Which of the films with (11-20) faces meets a target ionisation energy

The aim is to find, among 11 films with (11-20) faces, one with an ionisation energy of 4.397 eV, within 0.060 eV. Candidates are calculated one by one with PBE in VASP 6.6.1.

The band gap of every candidate is known from earlier calculations:

```
candidate	crystal structure	film	band gap (eV)
Al5B5As2N8(11-20)	–	7 Å, As at the surface	1.413
Sn2Pb3Se3S2(11-20)	R-3m	6.4 Å	0.288
Al3Ga2As2P3(11-20)	R3m	4.0 Å	1.967
CsMgCl3(11-20)	–	7 Å, Cl at the surface	4.744
Sn2Pb3SeS4(11-20)	R3m	6.4 Å	0.522
AlGa2InAs4(11-20)	R3m	8.3 Å	1.147
LiMgH3(11-20)	R3c	7.4 Å	2.981
Hg5Te2Se2S(11-20)	R3m	4.5 Å	1.188
Ga2In3As3P2(11-20)	R3m	6.3 Å	0.592
Ga4InSb5(11-20)	R3m	8.9 Å	0.550
CaZn2As2(11-20)	P-3m1	6.3 Å	0.599
```

Earlier results for films with (11-20) faces show that a larger band gap mostly goes with a higher ionisation energy. This guides the choice.

The first run, on Al5B5As2N8(11-20), yields 5.218 eV.

Above the target. Next is Sn2Pb3Se3S2(11-20), whose band gap is smaller at 0.288 eV, giving 4.243 eV.

Linear estimate: a band gap of about 0.466 eV. Nearest remaining candidate: Sn2Pb3SeS4(11-20), at 0.522 eV, giving 4.366 eV.

The search ends here. This crystal meets the target of 4.397 eV.